## Finding a target formation energy among crystals of space group P2_1

We search 8 crystals of space group P2_1 for one whose formation energy equals −1.865 eV/atom within 0.100 eV/atom. Each candidate requires a calculation with r2SCAN+D3(BJ)-ATM, carried out in the unnamed code. The following table gives the mean nearest-neighbour distance of the candidates, as obtained in earlier calculations.

```
candidate	mean nearest-neighbour distance (Å)
H6SeC8	1.21
TiSiN2O	1.71
H6C8S	1.20
H6C8O	1.17
TeH6C8	1.22
YTaO4	2.03
YNbO4	2.02
SiGeN2O	1.69
```

Since earlier results for crystals of space group P2_1 show that a larger mean nearest-neighbour distance mostly comes with a lower formation energy, the candidates are chosen with this in mind. The first candidate is H6C8O, and its formation energy comes out as −0.136 eV/atom. Too high. We move to a larger mean nearest-neighbour distance and take TiSiN2O, whose mean nearest-neighbour distance is 1.71 Å. The result is −1.904 eV/atom. The result falls within the tolerance, and the search among the crystals stops here after two runs.